### Matching a wanted minimum direct gap within crystals that contain selenium

We want a crystal with a minimum direct gap of 1.60 eV, give or take 0.07 eV, from a set of 14 crystals that contain selenium. Each candidate gets its own TPSS calculation in VASP 6.6.1. Relaxation of the structures was done separately, with r2SCAN.

For guidance, here is the known mean atomic mass of each candidate.

| candidate | structure | mean atomic mass (u) |
|---|---|---|
| Cd2SeS | I2_12_12_1 | 83.96 |
| Pb3Se2S | Immm | 135.27 |
| ZnSe | wurtzite | 72.18 |
| Zn6Te4SeS | P3 | 84.48 |
| Ge4Se7S | C2 | 72.95 |
| Zn5Te4Se | Imm2 | 91.63 |
| Pb2SeS | P4/nmm | 131.36 |
| Sn4Se7S | C2 | 88.31 |
| SeO2 | P2_12_12_1 | 36.99 |
| Cd5Te4Se | Imm2 | 115.14 |
| SnPbTeSe | R3m | 133.12 |
| Zn3Te2Se | C222 | 88.39 |
| MgAg2SnSe4 | I-42m | 84.33 |
| MgZn5Se3S3 | P3m1 | 57.02 |

Among crystals that contain selenium, a higher mean atomic mass has mostly gone with a smaller minimum direct gap in earlier results. That guides the choice here.

For Cd2SeS, the first candidate, the calculation gives 0.98 eV.

The result is too low. We move to MgZn5Se3S3, whose mean atomic mass is lower at 57.02 u, and get 1.81 eV.

By a linear estimate, the target needs a mean atomic mass of about 63.84 u. Among the remaining crystals, ZnSe is closest at 72.18 u. Its result is 1.55 eV.

That fits the target of 1.60 eV. The crystal is found after three runs.